The task was to find the biaxial strain in the (0001) plane that brought the band gap of SiC5 (P3m1) to 2.42 eV, within 0.04 eV. Calculations were done with G0W0@PBE in VASP 6.6.1. The geometries used here came from an earlier relaxation with PBEsol. The search was limited to the settings for which runs were possible, namely -1.5, -0.75, 0, +0.75 and +1.5 %.

The search began at +0.75 %, with a result of 2.27 eV.

The value was below the target, and the direction was not yet known, so we tried -0.75 % next. This gave 1.90 eV.

A linear estimate from the last two runs put the target near +1.36 %, so we ran at +1.5 %, the closest setting available. It gave 2.43 eV.

This was within the tolerance, and the search ended after three runs.